**Substitution energy of cadmium-doped crystals: locating a target value**

Task: find, among 14 cadmium-doped crystals, a crystal whose substitution energy is 7.3 eV (tolerance 0.1 eV). Method: PET-OMat-S, program: UPET, one candidate per run. Earlier calculations give the change in volume per atom for each candidate, as listed below.

<table>
<tr><th>candidate</th><th>crystal structure</th><th>defect</th><th>change in volume (%)</th></tr>
<tr><td>Sc3GaO6</td><td>R-3</td><td>Cd-doped, cell of 40 atoms</td><td>2.7</td></tr>
<tr><td>GaIn2AsP2</td><td>P3m1</td><td>Cd-doped, cell of 36 atoms</td><td>-0.1</td></tr>
<tr><td>MgAg</td><td>P4/mmm</td><td>Cd-doped, +1.5% biaxial strain in the (001) plane, cell of 32 atoms</td><td>0.6</td></tr>
<tr><td>CsBi2</td><td>cubic Laves</td><td>Cd-doped, cell of 24 atoms</td><td>-0.1</td></tr>
<tr><td>Ti6Al16Pt7</td><td>Fm-3m</td><td>Cd-doped, cell of 29 atoms</td><td>1.7</td></tr>
<tr><td>MgAg3</td><td>I4/mmm</td><td>Cd-doped, cell of 32 atoms</td><td>0.4</td></tr>
<tr><td>AlIn2As3</td><td>Imm2</td><td>Cd-doped, cell of 30 atoms</td><td>1.4</td></tr>
<tr><td>Al2GaSb3</td><td>P3m1</td><td>Cd-doped, cell of 24 atoms</td><td>1.3</td></tr>
<tr><td>Li3MgAl4</td><td>P-4m2</td><td>Cd-doped, cell of 32 atoms</td><td>2.2</td></tr>
<tr><td>FeNi3</td><td>Cu3Au type</td><td>Cd-doped, cell of 32 atoms</td><td>2.6</td></tr>
<tr><td>AlNi7</td><td>Fm-3m</td><td>Cd-doped, cell of 32 atoms</td><td>1.9</td></tr>
<tr><td>InSb</td><td>Cmcm</td><td>Cd-doped, cell of 24 atoms</td><td>-0.2</td></tr>
<tr><td>Cu6PtAs</td><td>Fm-3m</td><td>Cd-doped, cell of 32 atoms</td><td>1.3</td></tr>
<tr><td>ZnGa2S4</td><td>I-4</td><td>Cd-doped, cell of 35 atoms</td><td>1.8</td></tr>
</table>

Within cadmium-doped crystals, earlier results show that candidates with a larger change in volume per atom mostly have a higher substitution energy. The next candidate is chosen accordingly. Cd-doped InSb is calculated first and gives 0.0 eV. Too low. Next is a crystal with a larger change in volume per atom, namely Cd-doped Sc3GaO6 (2.7 %), which gives 7.3 eV. This is the crystal that was looked for. The search took two runs.